# Matching a wanted band gap within crystals that contain aluminium

The task is to find which of 14 crystals that contain aluminium reaches a band gap of 0.802 eV ±0.200 eV. Candidates are run one by one with HSE06@PBE in GPAW. All structures had been relaxed with PBEsol before these runs.

Each candidate's mean atomic mass is known in advance:

| candidate | mean atomic mass (u) |
|---|---|
| NaLiAl2Se4 (C222_1) | 50.0 |
| LuYAl2O6 (P-3m1) | 41.4 |
| Al2Ga2GeO8 (Cm) | 30.3 |
| AlBiO3 (R3m) | 56.8 |
| Al2GaAs3 (P3m1) | 58.1 |
| MgHfAl2O6 (P4/mmm) | 35.3 |
| Al3InSb4 (P-4m2) | 85.4 |
| AlGa2Sb3 (Cm) | 88.6 |
| AlGa4BAs6 (Cm) | 63.9 |
| YAlGaN3 (Cm) | 37.9 |
| AlGa3SbAsP2 (Aem2) | 61.8 |
| AlAgS2 (I-42d) | 49.7 |
| LuTa2AlO8 (Immm) | 57.7 |
| Al2Ga3In3As8 (Pm) | 75.4 |

Going by past results for crystals that contain aluminium, those with a higher mean atomic mass mostly show a smaller band gap, and the candidate is chosen accordingly.

First candidate NaLiAl2Se4, result 3.542 eV.

Since the value is too high, the next candidate is Al2Ga3In3As8, whose mean atomic mass is higher (75.4 u). Result: 1.011 eV.

Above the target. A higher mean atomic mass is tried with Al3InSb4 (85.4 u), which gives 1.562 eV.

Al3InSb4 breaks the rule of thumb and moves away from the target. The mean atomic mass isn't everything. Since the value is too high, the next candidate is AlGa2Sb3, whose mean atomic mass is higher (88.6 u). Result: 0.859 eV.

That is the one, so no further candidates need to be checked.